## Finding the pressure that gives C (diamond) a chosen maximum zone-centre phonon frequency without LO shift

For C (diamond), the maximum zone-centre phonon frequency without LO shift should reach 1320 cm⁻¹, within 2 cm⁻¹. The task is to find the pressure at which this happens. Each run is a PBE calculation in Quantum ESPRESSO. The calculations can only be done at 0, 3, 6, 9 and 12 GPa.

The first run, at 0 GPa, gives 1293 cm⁻¹. The first result, taken at the outermost setting, was under the target. The search can only move one way from there, so 6 GPa followed, giving 1310 cm⁻¹. The last two runs define a straight line. This line reaches the target at roughly 9.5 GPa. The run at the nearest setting, 9 GPa, gives 1319 cm⁻¹. The result of 1319 cm⁻¹ is within the tolerance. So the target is reached at 9 GPa. The search needed three runs.